We searched for the share of Fe replaced by Ni that brings the lattice parameter a of FeO (rock salt) to 4.3117 Å within 0.0050 Å, calculating each setting with PBE in VASP. The available runs are restricted to 0, 25, 50, 75 and 100 %, and intermediate settings were not computed.

The search began at 25 %, where the value is 4.2934 Å. That falls short of the target. To learn which way to move, we ran a second calculation at 50 %, with a result of 4.2761 Å.

The value moved away from the target, and the next run was therefore at 0 %, on the opposite side. It gives 4.3094 Å. With this the target of 4.3117 Å is met within the tolerance, and the search is complete.